## Finding the thickness of a film with (110) faces that gives Ca3BN3 (P4/mmm) a target minimum direct gap

At which thickness of a film with (110) faces does the minimum direct gap of Ca3BN3 (P4/mmm) reach 0.797 eV, within 0.008 eV? You answer this with PBE calculations in Quantum ESPRESSO. For this task, you pick your runs from 5.1, 7.6, 10.1 and 12.6 Å and from nothing else.

You start at 7.6 Å and obtain 0.876 eV. That is too high, and one run does not show which way to go, so the second run uses 5.1 Å. It gives 0.911 eV. Since the result moved away from the target, you go the other way to 10.1 Å. The result is 0.794 eV. That meets the target within the tolerance. The search ends here, after three runs.